Our target is a Young's modulus of 203.52 GPa, within 7.00 GPa, among 11 crystals that contain barium. Candidates are calculated one at a time with SevenNet-l3i5 in SevenNet 0.13.0.

The volume per atom of each candidate is known from earlier calculations and is listed below.

```
candidate,structure,volume per atom (Å³)
BaZnSeO,Pm,23.30
Ba3ZnP2O,P4/mmm,31.22
Ba2ScZrO6,Fm-3m,15.19
Ba2TiCrO6,P4/mmm,13.06
Ba2TaSnO6,P4/mmm,14.75
BaSrTiSnO6,F-43m,13.49
Ba3SrZr4O12,Pm,15.14
BaSrCuO3,Imm2,16.32
Ba2MnCdO4,P4/mmm,17.90
Ba2AsPBr2,P1,34.14
BaSrCu4O4,I-4m2,16.11
```

In earlier results for crystals that contain barium, candidates with a larger volume per atom mostly had a lower Young's modulus, so we let the volume per atom steer the search. For Ba2ScZrO6, the first candidate, we obtain 166.27 GPa. Being below the target, this calls for a candidate with a smaller volume per atom. Ba2TiCrO6, at 13.06 Å³, gives 206.45 GPa. This is within the tolerance of the target value, so this crystal is the one we were looking for, found after two runs.